# Which biaxial strain in the (001) plane gives ZrHfO4 (Pmmn) the wanted in-plane stress

Question: at which biaxial strain in the (001) plane does the in-plane stress of ZrHfO4 (Pmmn) reach -10.09 GPa, within 1.00 GPa? Answered by calculations with LDA in VASP. Available settings for the runs: -1.6, -0.8, +0.8 and +1.6 %. No other values can be run.

Starting at +0.8 %, the result is 4.89 GPa.

So far the value is too high. The next run uses -1.6 %, chosen because more stretching needs more tensile stress. It gives -10.60 GPa.

The run at -1.6 % gives -10.60 GPa, which meets the target. Runs made: two runs.